In this exercise, the electron affinity of 12 single layers is calculated candidate by candidate with PBEsol+D3 in GPAW 26.7.0, until one is found at 1.3 eV within 0.1 eV.

The table below lists the mean nearest-neighbour distance of the candidates, as obtained in earlier calculations.

| candidate | mean nearest-neighbour distance (Å) |
|---|---|
| GaInSeS | 2.489 |
| SnO | 2.218 |
| InTe | 2.778 |
| BN | 1.446 |
| SnS2 | 2.563 |
| CdCl2 | 2.616 |
| CdI2 | 2.961 |
| InS | 2.508 |
| GaTe | 2.536 |
| GaN | 1.873 |
| ZnO | 1.988 |
| SnSe2 | 2.702 |

The choice is guided by a tendency seen in earlier results for single layers: a larger mean nearest-neighbour distance mostly goes with a larger electron affinity.

We begin with SnO, for which the calculation gives 2.6 eV. Since the value is too high, the next candidate should have a smaller mean nearest-neighbour distance. We choose GaN (1.873 Å), which gives 3.4 eV. For GaN, the value moved away from the target rather than toward it. The mean nearest-neighbour distance is therefore not the only factor, and the search goes on. As the result is too high, we proceed to BN, whose mean nearest-neighbour distance of 1.446 Å is smaller. The calculation gives 1.3 eV. The result matches the target of 1.3 eV within the tolerance, so this is the crystal we were looking for.